# Films with (0001) faces: looking for a given ionisation energy

Using HSE06@PBE in GPAW 26.7.0, we calculate the ionisation energy of candidates from a set of 10 films with (0001) faces, one at a time, until one lies within 0.10 eV of 7.47 eV. All structures used here were first relaxed with PBEsol. Earlier calculations give the band gap for each of the candidates, as listed below.

\begin{tabular}{lrrr}
\hline
candidate & crystal structure & film & band gap (eV) \\
\hline
Y2O3(0001) & – & 10 Å, Y at the surface & 3.805 \\
Ga3NO3(0001) & P6\_3/m & 4.7 Å & 2.134 \\
Ga2O3(0001) & R-3c & 4.5 Å & 4.106 \\
Si3N4(0001) & – & 7 Å, N at the surface & 3.345 \\
Se2C5O8(0001) & – & 8 Å, Se at the surface & 2.644 \\
Al8In2O15(0001) & – & 11 Å, In at the surface & 3.686 \\
SiO2(0001) & – & 13 Å, O at the surface & 5.720 \\
C5S2O8(0001) & – & 8 Å, S at the surface & 3.853 \\
Y3GaO6(0001) & – & 10 Å, Ga at the surface & 5.523 \\
Si(0001) & P6\_3/mmc & 9.5 Å, H-capped & 1.492 \\
\hline
\end{tabular}

The choice is guided by what earlier results show for films with (0001) faces: where the band gap is larger, the ionisation energy is mostly higher as well.

For Si(0001), the first crystal we try, the result is 4.95 eV.

Since the result is too low, the next candidate should have a larger band gap. We take C5S2O8(0001) (3.853 eV) and get 6.89 eV.

From a straight line through the last two results, the target should sit at a band gap of about 4.559 eV. Ga2O3(0001), with 4.106 eV, is the nearest remaining candidate and gives 7.45 eV.

Its value is close enough to 7.47 eV, which makes it the crystal we wanted. The search took three runs.